To find out which shear strain between [010] and [001] gives TaNb2P3 (Fdd2) a mean nearest-neighbour distance of 2.539 Å, within 0.001 Å, we carry out a series of PBE calculations in CP2K. Calculations are available only at the following settings: 0, +1.5, +3 and +4.5 %.

At +3 %, the first run gives 2.523 Å. Since the result is too low and one point says nothing about the trend, we add a run at 0 %. It gives 2.539 Å. The result lies within the tolerance of the target value, so no further runs are needed.